**The density of states near the Fermi level of Ni2PtRuSi4 (Pm) and the strain along [100] under uniaxial stress needed to hit the target**

To see where the density of states near the Fermi level of Ni2PtRuSi4 (Pm) comes to 0.40 states/eV per atom within 0.01 states/eV per atom, I varied the strain along [100] under uniaxial stress and calculated each case with PBE in VASP. Of all the settings, only -1.5, 0, +1.5 and +3 % are open to me for runs.

I began with 0 %, which gave 0.36 states/eV per atom. This was too low. To see which way the value moves, I ran +3 % as well and got 0.29 states/eV per atom.

Following a straight line through the last two results, I expected the target near -1.7 %. So I tried -1.5 %, the nearest setting, and got 0.40 states/eV per atom. This is close enough to 0.40 states/eV per atom, and the search ended with that run.